**Searching among crystals that contain platinum for a chosen bulk modulus**

This section searches 12 crystals that contain platinum for one with a bulk modulus of 229 GPa, to within 5 GPa. Candidates are calculated one at a time with SevenNet-l3i5 in SevenNet 0.13.0.

Earlier calculations provide the formation energy of each candidate, and the table below summarises them.

| candidate | structure | formation energy (eV/atom) |
|---|---|---|
| Co2PtIr | I-4m2 | −0.04 |
| Ni3PtGe4 | Pm | −0.37 |
| MnFe2Co5Pt4 | Pmmm | −0.15 |
| FeNiPt2 | P-6m2 | −0.02 |
| PtRuSiGe | Pm | −0.53 |
| CoNi2Pt | P2/m | 0.00 |
| CoNi2PtSi4 | Pm | −0.57 |
| PtSi4 | Ccce | −0.13 |
| FeCoPt6 | P4mm | −0.08 |
| Zr4CoPt3Si4 | Pm | −1.09 |
| Mn5CoPt2 | I4/mmm | −0.07 |
| Ti2CuPt | P4/mmm | −0.50 |

For crystals that contain platinum, it is known from earlier results that the formation energy and the bulk modulus mostly rise together: those with a higher formation energy tend to have a higher bulk modulus. This served as a guide in choosing. The search begins with PtRuSiGe, for which the calculation gives 169 GPa. The value falls short of the target, and the search therefore moves to a higher formation energy. For MnFe2Co5Pt4, with a formation energy of −0.15 eV/atom, the result is 212 GPa. A straight line through the last two results puts the target at a formation energy of about 0.00 eV/atom. Of the remaining candidates, CoNi2Pt comes nearest, with 0.00 eV/atom, and it gives 228 GPa. The result agrees with the target of 229 GPa within the tolerance, and the search among the crystals ends here.